# Control of the electron affinity of GeSe (single layer) by way of the share of Se replaced by S

This search looks for the share of Se replaced by S at which the electron affinity of GeSe (single layer) equals 3.092 eV, with a tolerance of 0.007 eV. The calculations are done with r2SCAN in VASP. The geometries come from an earlier relaxation with LDA. Calculations are available only at 0, 25, 50, 75 and 100 %.

Run one is made at 0 % and gives 3.183 eV. A value too high at the extreme setting leaves settings on one side only. Of these, 25 % comes next. Its result is 3.146 eV. By a linear estimate from the two most recent runs, the target lies at about 61 %. At 50 %, the nearest available setting, the result is 3.094 eV. The target was 3.092 eV. This result is within the tolerance, so no further run is needed.